At which number of layers does the band gap of WSeS (P-3m1) reach 0.94 eV, within 0.04 eV? This is determined here through r2SCAN calculations in GPAW. Prior to these calculations, all structures were relaxed using PBE+D3(BJ). Calculations are available only at the following settings: 1, 2, 3 and 5 layers.

The first run, at 3 layers, gives 1.01 eV. The first value lies above the target. To determine which way to proceed, a second calculation is made at 2 layers, giving 1.50 eV. Reversing direction after the last step, the next calculation is made at 5 layers, giving 0.92 eV. This lies within the tolerance, and the search ends here.